The task is to find the pressure at which Ba2HfO4 (I4/mmm) has a lattice parameter c of 13.60 Å, give or take 0.02 Å. We use PBE in Quantum ESPRESSO and try one setting after another. Only 0, 4, 8 and 12 GPa are available as settings for the runs, and any answer must be chosen from among them.

Our first calculation, at 12 GPa, yields 13.16 Å. With a value that is too low, we can use what physics tells us to pick the next setting. In this case pressure usually shortens the lattice parameters, which points toward 4 GPa, and that setting gives 13.42 Å. The last two runs define a straight line that crosses the target at around −1.5 GPa. At 0 GPa, the closest setting to that, the result is 13.59 Å. That result is close enough to the target, 13.60 Å, and the search ends after three runs.